The aim is to establish the pressure for which the volume per atom of C (P6_3/mmc) lies within 0.005 Å³ of 5.563 Å³. To this end, runs at several settings were made with PBEsol in VASP 6.6.1. The available settings are restricted to 0, 2, 4, 6 and 8 GPa, and no intermediate values can be computed.

At 0 GPa, the starting point, the result is 5.639 Å³.

The value obtained so far is too high. Since pressure lowers the volume per atom, the next run is made at 2 GPa, which gives 5.614 Å³.

A linear estimate from the last two results places the target near 6.1 GPa. The run is therefore made at 6 GPa, the closest setting available, and yields 5.566 Å³.

This value lies within the tolerance, so no further runs are needed.